Task: find the strain along [010] under uniaxial stress that gives WMoTe4 (P2_1/m) a volume per atom of 25.715 Å³, within 0.009 Å³. The answer comes from r2SCAN+D3(BJ) calculations done in GPAW 26.7.0. The search is limited to the settings -3.6, -2.4, -1.2 and 0 %, since runs are possible there and nowhere else.

A first run at -2.4 % gives 25.618 Å³. So far the result is too low. It is known that stretching a crystal usually gives it more volume. This points to -1.2 % as the next setting, which gives 25.697 Å³. The last step went the right way but not far enough. The next run, further on at 0 %, gives 25.719 Å³. This result is close enough to the target, so no further run is needed.